The objective was a transverse speed of sound of 6.16 km/s, within 0.10 km/s, from one of 11 crystals of three elements. Candidates were calculated one after another in the unnamed code with PBEsol. The table below gives the known mean atomic mass for every candidate.

| candidate | structure | mean atomic mass (u) |
|---|---|---|
| HfCo4Ge6 | I-42m | 77 |
| B6SbP5 | P31m | 28 |
| ZnCdTe2 | Cm | 108 |
| Mg2Sc6O | Fm-3m | 37 |
| ScNiGe | P-62m | 59 |
| Pb3SeS2 | I4/mmm | 127 |
| Y2Sc2O | P4/mmm | 57 |
| Ta2Al3Rh | P6_3/mmc | 91 |
| La2BrCl5 | Pm | 67 |
| TaVN2 | Pmm2 | 65 |
| NaZnGe | P4/nmm | 54 |

Among crystals of three elements, earlier data showed mean atomic mass and transverse speed of sound mostly moving in opposite directions: a higher mean atomic mass usually meant a lower transverse speed of sound. Candidates were picked accordingly.

The first candidate was Ta2Al3Rh, with a transverse speed of sound of 3.31 km/s. With the result too low, the search moved to a lower mean atomic mass: Mg2Sc6O (37 u), which gave 3.76 km/s. To bring the value up, a lower mean atomic mass was needed. B6SbP5, at 28 u, was calculated and returned 6.19 km/s. This crystal fulfilled the target, 6.16 km/s, and the search ended after three runs.